Identifying a crystal with a given effective electron mass among crystals that contain indium

Which of the 11 crystals that contain indium has an effective electron mass of 0.32 mₑ, within 0.01 mₑ? To answer this, candidates were calculated one after another with r2SCAN+D3(BJ) in GPAW. All calculations were carried out on structures relaxed beforehand with PBE+D3(BJ).

Prior calculations have established the band gap of all the candidates, and we summarise them as follows.

| candidate | structure | band gap (eV) |
|---|---|---|
| GaInSe2 | C2/m | 1.002 |
| AlInPCl | R3m | 0.742 |
| GaIn3Se4 | Pm | 0.704 |
| GaInSe2 | Pm | 0.851 |
| AlGaIn4Se3S3 | Cm | 1.704 |
| Ga7InSe8 | P3m1 | 1.083 |
| GaIn3Se3S | P3m1 | 0.817 |
| In2SeS | P-3m1 | 0.967 |
| Ga6In2Se5S3 | P3m1 | 1.200 |
| Ga2In4Se3S3 | Cm | 1.485 |
| InSbI3Cl3 | P3 | 2.296 |

For crystals that contain indium, previous calculations indicate that those with a larger band gap mostly also have a larger effective electron mass, and the next candidate was chosen on this basis.

The search started with GaIn3Se3S, yielding 0.12 mₑ. The result lies below the target. The next candidate, Ga2In4Se3S3, has a larger band gap (1.485 eV) and gave 0.25 mₑ. A straight line through the last two results places the target at a band gap of about 1.845 eV. Of the remaining candidates, AlGaIn4Se3S3 (1.704 eV) comes closest, and it gave 0.31 mₑ. As the value lies within the tolerance, this is the crystal sought, found after three runs.